# Finding the pressure that gives Hf5SiN8 (R-3m) the wanted minimum direct gap

Target: a minimum direct gap of 1.015 eV for Hf5SiN8 (R-3m), within 0.007 eV, to be reached by adjusting the pressure. Runs use PBEsol in GPAW. Possible settings: 0, 5, 10 and 15 GPa only.

The first run, at 0 GPa, gives 1.156 eV. Result too high at the extreme setting used first. Only one side is left to try, starting with 5 GPa: 1.109 eV. By a straight line through the last two points, the target lies at about 15.0 GPa. The run at 15 GPa, the closest setting available, gives 1.019 eV. This is within the tolerance, so the search ends.

Runs described so far, listed in the order made:

| pressure (GPa) | minimum direct gap (eV) |
|---|---|
| 0 | 1.156 |
| 5 | 1.109 |
| 15 | 1.019 |